The 11 candidates are crystals that contain selenium, and the aim is a mean nearest-neighbour distance of 2.5994 Å within 0.0200 Å. Calculations use PBEsol in GPAW, one candidate per run.

The candidates, with their known mean atomic mass:

```
candidate  structure  mean atomic mass (u)
Na2SnSe3         P-1                 66.93
Mg4TeSe3        P3m1                 57.72
Ge4Te2SeS         Pm                 82.09
Be4TeSe3       P-43m                 50.07
MgZnSeS         P3m1                 50.18
AlGaSe3          R32                 66.72
Cd4TeSe2S         Pm                 95.91
ZnPbSe2         R-3m                107.63
Pb4Se3S         Pmm2                137.22
CoPtSeO          R3m                 87.25
Cu2SeS          P3m1                 59.53
```

Among crystals that contain selenium, a higher mean atomic mass has mostly gone with a larger mean nearest-neighbour distance in earlier results. The choice is guided by this.

A first calculation, for Ge4Te2SeS, gives 2.6605 Å.

The result is too high, so a crystal with a lower mean atomic mass is taken next: Na2SnSe3, with 66.93 u. It gives 2.6515 Å.

Since the last value exceeds the target, a candidate with a lower mean atomic mass is chosen. Mg4TeSe3 (57.72 u) gives 2.5948 Å.

With this, a crystal matching the target of 2.5994 Å is identified. The search ends here.